Among 11 crystals that contain tin, the one with a band gap of 1.4 eV is to be found, to within 0.1 eV. The candidates are calculated one at a time in VASP with r2SCAN. The crystal structures used here had been relaxed beforehand with a different method, PBEsol. Each candidate has a known mean atomic mass, and these values are listed in the following table.

```json
[
  {"candidate": "SrCa3Hf2Sn2O12", "structure": "P-4", "mean atomic mass (u)": 49.71},
  {"candidate": "In2Ag2Sn", "structure": "Cm", "mean atomic mass (u)": 112.82},
  {"candidate": "BaAl2SnO6", "structure": "I-42m", "mean atomic mass (u)": 40.60},
  {"candidate": "WSnO5", "structure": "Cm", "mean atomic mass (u)": 54.65},
  {"candidate": "CoNiSn2", "structure": "P-3m1", "mean atomic mass (u)": 88.76},
  {"candidate": "Cs4SnTe2S2", "structure": "Cmm2", "mean atomic mass (u)": 107.74},
  {"candidate": "HfTiSn2O6", "structure": "P4/mmm", "mean atomic mass (u)": 55.98},
  {"candidate": "Ni4CuAgSn2", "structure": "P4/mmm", "mean atomic mass (u)": 80.45},
  {"candidate": "Sn2TeS", "structure": "R-3m", "mean atomic mass (u)": 99.27},
  {"candidate": "GaAgSn", "structure": "I4mm", "mean atomic mass (u)": 98.77},
  {"candidate": "PtSn3Se2S6", "structure": "R-3m", "mean atomic mass (u)": 75.13}
]
```

From earlier results it is known that, for crystals that contain tin, the band gap is mostly smaller when the mean atomic mass is higher. This rule, which is limited to crystals that contain tin, is followed here.

The search is started with CoNiSn2. Its band gap comes out as 0.0 eV. This result is too low, so a crystal with a lower mean atomic mass is chosen next: PtSn3Se2S6, whose mean atomic mass is 75.13 u. It gives 0.8 eV. The value is too low. The next candidate is therefore HfTiSn2O6, whose mean atomic mass of 55.98 u is lower, and 1.4 eV is found for it. The target, 1.4 eV, is met within the tolerance, so the search ends with this crystal after three runs.